For Zn3SeS2 (P3m1), we seek the biaxial strain in the (0001) plane giving a volume per atom of 21.32 Å³, with a tolerance of 0.07 Å³, from PBE calculations carried out in VASP. Calculations are available only at 0, +1.5, +3 and +4.5 %.

Starting at +3 %, we obtain 22.22 Å³. The value so far is too high. Since stretching a crystal usually gives it more volume, the next run used 0 %, which gave 21.31 Å³.

This result lies within the tolerance, which ends the search after two runs. By interpolating between the runs, we estimate that exactly 21.32 Å³ corresponds to about +0.03 %.